## Candidates among crystals that contain germanium with a prescribed effective hole mass

Here the aim was an effective hole mass of 1.272 mₑ, within 0.100 mₑ, among 12 crystals that contain germanium. Each candidate was calculated in turn at the rev-vdW-DF2 level in CP2K. As a starting point, the following table gives the band gap of each candidate from earlier calculations.

```
candidate    structure  band gap (eV)
Ge8TeSe5S2          Pm            0.7
ScGe2SbS5         P3m1            0.7
GeO2          P4_12_12            3.2
CdGe2I6          P-3m1            2.0
GeBi3SbTe7        P3m1            0.4
Si3Ge7             R3m            0.3
HfGe5N8            I-4            1.2
GeF2        P2_12_12_1            4.1
ZrSiGe4N8         C2/m            0.6
GeSnTeSe        Pmn2_1            0.4
Hf2GeN4            R3m            0.4
ScGeBiTe4          R3m            0.7
```

For crystals that contain germanium, earlier results indicate that the effective hole mass is mostly larger where the band gap is larger. This served as a guide in the search.

For GeBi3SbTe7, the first candidate, the calculated effective hole mass is 0.093 mₑ. Next, CdGe2I6 was chosen for its larger band gap of 2.0 eV, since the previous value was too low. It yields 1.204 mₑ. This crystal is therefore the one sought, and the search ended after two runs.